# Identification of a crystal with a given minimum direct gap from among crystals of space group Cm

From 10 crystals of space group Cm, a crystal is to be identified whose minimum direct gap is 0.45 eV, within 0.05 eV. The minimum direct gap is obtained one candidate at a time from LAK calculations in VASP 6.6.1. Before these calculations, the structures were relaxed with PBE+D3(BJ).

The mean atomic mass is known for every candidate and is given in the following table.

```
candidate     mean atomic mass (u)
Hf2SnSe3S3                    89.9
WMoS4                         68.0
Sn5Se7S3                      82.8
WMoTe2S2                      99.9
Mo2TeSe2S                     84.9
Bi2Sb2Te3Se3                 128.1
Sb2As2Te3S3                   87.2
W2MoSeS5                      78.1
MoSeS                         69.0
In2Sb2Te3S3                   95.2
```

The choice is guided by earlier results for crystals of space group Cm: where the mean atomic mass is higher, the minimum direct gap mostly takes a smaller value.

The first crystal calculated is Hf2SnSe3S3, with a result of 1.43 eV. The value is too high. Taking Bi2Sb2Te3Se3 next, whose mean atomic mass is 128.1 u and thus higher, gives 0.43 eV. This crystal is therefore the one sought, and the search ends.